At what biaxial strain in the (111) plane is the volume per atom of Ta (bcc) equal to 17.743 Å³, within 0.010 Å³? We settle this with PBEsol calculations in Quantum ESPRESSO 7.5. Keep in mind that the runs are limited to -0.5, 0, +0.5 and +1 %.

We start at 0 % and get 17.652 Å³. So far the result is too low. We know that stretching a crystal usually gives it more volume. That points us to +0.5 %, and this run gives 17.742 Å³. This lands close enough to 17.743 Å³, and we stop.